Problem: 11 crystals of space group Amm2 are candidates for an effective hole mass of 1.017 mₑ, within 0.040 mₑ. We calculate them one by one with PBEsol in VASP 6.6.1.

From earlier calculations, the candidates have the following values of band gap.

```
candidate     band gap (eV)
CdPb3Te3Se             0.32
Ca8BiAs3O2             1.07
MnZn3Te3Se             0.49
SnPbSb2Cl2O4           1.56
Li4Si2PN3              0.53
PbPN3                  0.32
La2YAlO6               2.74
Sc3Al2BN6              0.75
Cs2SnPbBr5Cl           0.79
Ag5PS4I2               0.99
SnPN3                  1.37
```

Guide: in earlier results for crystals of space group Amm2, the effective hole mass is mostly larger where the band gap is larger.

The first candidate is PbPN3, with an effective hole mass of 0.817 mₑ. The result is below the target, so we move to a larger band gap and take Sc3Al2BN6, at 0.75 eV. Result: 0.391 mₑ. Against the rule of thumb, Sc3Al2BN6 lands further from the target. Clearly band gap alone does not decide, and we continue. Since the value is too low, SnPbSb2Cl2O4 follows, its band gap being larger at 1.56 eV. It yields 1.039 mₑ. This is the one looked for. It agrees with 1.017 mₑ within the tolerance.